For BN (wurtzite), the aim was to find the shear strain between [1-100] and [0001] at which the minimum direct gap came to 8.246 eV, to within 0.006 eV. This was done by calculations with PBE, using FLEUR. Relaxation of the crystal structures had been carried out earlier, with PBEsol. Calculations could be performed at 0, +1.5, +3 and +4.5 %, and at these settings alone.

The value obtained in the first run, at +4.5 %, was 8.172 eV.
The opening run sat at the limit of the available settings and fell short of the target. With every remaining setting lying on one side, +3 % followed and gave 8.248 eV.
This lay within the tolerance of the target, and the search ended there after two runs.